The question was at which share of Si replaced by Sn the lattice parameter c of Si (P6_3/mmc) reached 7.2849 Å, within 0.0700 Å. We answered it with PET-MAD-S 1.6 calculations in UPET. The answer had to come from runs at 0, 12.5, 50, 75 and 100 %. Those were the only settings allowed.

The search began at 0 %, which gave 6.3593 Å. The first run sat at the edge of the available settings, and its value came out too low. That left one side to search. 50 % came next and gave 7.0070 Å. The linear estimate from the last two runs was about 71 %. The nearest setting we could use was 75 %. There the value was 7.3323 Å. This lay within the tolerance of the target, so we stopped.